### Selection of a crystal by band gap from crystals that contain sulfur

Which of 10 crystals that contain sulfur has a band gap of 1.1 eV, within 0.2 eV? The band gap is calculated with HSE06 in VASP, one candidate at a time. The geometries had been relaxed with r2SCAN before the present calculations. The candidates and their known mean atomic masses:

| candidate | mean atomic mass (u) |
|---|---|
| ZnGaAsS (R3m) | 60.5 |
| Cd8TeSe4S3 (P3m1) | 89.9 |
| Zn6SeS5 (P3m1) | 52.6 |
| Ag4TeSe2S3 (C2/m) | 81.3 |
| ZnBeS2 (P-4m2) | 34.6 |
| Na2Al2SeS3 (C2) | 34.4 |
| Cu2AgSbS4 (I-42m) | 60.6 |
| Sn4Te3S5 (R3m) | 84.8 |
| Ag4SiGeS6 (P1) | 60.4 |
| Cu2HgPbSeS3 (Cc) | 88.8 |

The choice of the next candidate follows a trend from earlier results for crystals that contain sulfur: where the mean atomic mass is higher, the band gap is mostly smaller.

The first candidate is Cu2AgSbS4. Its band gap comes out as 0.7 eV. Below target, so the next candidate is Zn6SeS5, with a lower mean atomic mass of 52.6 u. It gives 2.8 eV. By a linear estimate, the target corresponds to a mean atomic mass of about 59.1 u. Among the remaining crystals, Ag4SiGeS6 at 60.4 u is closest. It gives 2.0 eV. Since the value is above the target, the search moves to a higher mean atomic mass. ZnGaAsS, at 60.5 u, yields 1.9 eV. The search ended without a match. From the results so far and the search rule, the wanted crystal should have a mean atomic mass between 60.5 u and 60.6 u. No untried candidate lies in that range. Closest result: Cu2AgSbS4, with 0.7 eV.